We wish to know the thickness of a film with (11-20) faces at which the mean nearest-neighbour distance of Ge3C (P3m1) comes to 2.070 Å, give or take 0.004 Å. Calculations with PET-MAD-S 1.6, carried out in UPET, will settle the question. Only the settings 3.6, 5.5, 7.3 and 9.1 Å can be computed. Intermediate values are not available.

The first run, at 3.6 Å, gives 2.007 Å. With the first run made at a limit of the range and its value too low, settings on only one side are left for consideration. 7.3 Å is selected next. The result is 2.071 Å. That result is close enough to the target of 2.070 Å, and the search ends after two runs.